**A search over crystals of three elements for a chosen value of band gap**

We have 13 crystals of three elements and want one with a band gap of 3.08 eV, allowing 0.10 eV. Calculations with HSE06 in PySCF 2.15.1 are made for one candidate at a time. The atomic positions and cell shapes come from an earlier relaxation with PBE.

Each candidate's mean atomic mass is already available. The table below collects these values.

```json
[
  {"candidate": "Al2SeS (Pmn2_1)", "mean atomic mass (u)": 41.25},
  {"candidate": "GaInSb2 (P-4m2)", "mean atomic mass (u)": 107.02},
  {"candidate": "SnPbO3 (cubic perovskite)", "mean atomic mass (u)": 74.78},
  {"candidate": "LiNbO3 (P4mm)", "mean atomic mass (u)": 29.57},
  {"candidate": "Si2GeSn (Pm)", "mean atomic mass (u)": 61.88},
  {"candidate": "AlCuTe2 (I-42d)", "mean atomic mass (u)": 86.43},
  {"candidate": "GaInSb2 (P3m1)", "mean atomic mass (u)": 107.02},
  {"candidate": "HgZnTe2 (P3m1)", "mean atomic mass (u)": 130.29},
  {"candidate": "Cd4Te3Se (P-43m)", "mean atomic mass (u)": 113.93},
  {"candidate": "Pb2SbI (P3m1)", "mean atomic mass (u)": 165.76},
  {"candidate": "Rb2PdCl4 (P4/mmm)", "mean atomic mass (u)": 59.88},
  {"candidate": "BaTiO3 (cubic perovskite)", "mean atomic mass (u)": 46.64},
  {"candidate": "LaYCl6 (P-6)", "mean atomic mass (u)": 55.06}
]
```

We let earlier results for crystals of three elements guide the choice. In those, a higher mean atomic mass mostly came with a smaller band gap.

First we calculate AlCuTe2 and find 1.79 eV.

The value lies below the target. Moving to a lower mean atomic mass, we calculate LaYCl6, whose mean atomic mass is 55.06 u, and get 5.37 eV.

By a straight-line estimate, we want a mean atomic mass of about 75.13 u. The remaining candidate closest to this is SnPbO3, at 74.78 u, and it gives 2.20 eV.

The last two results, joined by a straight line, reach the target at a mean atomic mass of roughly 69.31 u. Si2GeSn, with 61.88 u, is the nearest candidate left, and its result is 0.60 eV.

Here the rule of thumb fails: the result for Si2GeSn moved away from the target. The mean atomic mass alone does not fix the outcome, and we keep searching. We fall short of the target, so the next candidate is Rb2PdCl4, with a lower mean atomic mass of 59.88 u. Its result is 3.11 eV.

That is close enough to the target of 3.08 eV, so this crystal is our answer.